## Worked example: finding the strain along [100] under uniaxial stress at which InAgTeS (I2_12_12_1) reaches a chosen transverse strain

The task: find the strain along [100] under uniaxial stress at which InAgTeS (I2_12_12_1) has a transverse strain of -0.439 %, give or take 0.080 %. Each trial is an r2SCAN calculation run in VASP 6.6.1. For this exercise, a calculation can be done at -2, -1, +1 and +2 %, but not in between or beyond these values.

Our first try is at -2 %, and it comes out at 0.785 %. So far the result is too high. Here it helps that a crystal that is stretched in one direction usually shrinks across it. Following that, we move to -1 %, which gives 0.393 %. A straight line through the last two runs reaches the target at about +1.1 %. The nearest available setting is +1 %, and it gives -0.389 %. We are within the tolerance now, and the search stops.